## Finding the right pressure for a chosen mean nearest-neighbour distance in MoSeS (P-6m2)

At which pressure does the mean nearest-neighbour distance of MoSeS (P-6m2) reach 2.4425 Å, within 0.0005 Å? Calculations with LDA in CP2K can answer this. Runs were possible at a fixed set of settings only. These were 0, 1, 2 and 3 GPa.

We start at 1 GPa. The result is 2.4459 Å. It is known that pressure usually brings the atoms closer together. With the value too high, the search turns to 3 GPa. The result there is 2.4398 Å. Fitting a straight line to the last two runs gives about 2.1 GPa. So the next run is at 2 GPa. It gives 2.4428 Å. That is within the tolerance, and the search ends.

All of these runs are collected in the table below. They appear in the order they were made.

```
pressure (GPa)  mean nearest-neighbour distance (Å)
1                                            2.4459
3                                            2.4398
2                                            2.4428
```